Goal: pick, from 10 crystals of space group Cmcm, a crystal with a density of 5.43 g/cm³ within 0.50 g/cm³. The density comes from LDA runs in the unnamed code, one candidate at a time.

The table below lists the known mean atomic mass of each candidate.

| candidate | mean atomic mass (u) |
|---|---|
| Pt3Ge2 | 146.1 |
| Ir | 192.2 |
| Rb | 85.5 |
| As | 74.9 |
| Al2O3 | 20.4 |
| PbSe | 143.1 |
| ScGa | 57.3 |
| PbS | 119.6 |
| Co | 58.9 |
| TiSi2 | 34.7 |

The choice draws on earlier results for crystals of space group Cmcm: where the mean atomic mass is higher, the density is mostly higher as well.

We start with TiSi2, which gives 4.23 g/cm³. To raise the value, we pick a crystal with a higher mean atomic mass, ScGa at 57.3 u. It gives 5.09 g/cm³. That result matches the target within the tolerance, and this crystal is the one the search looks for.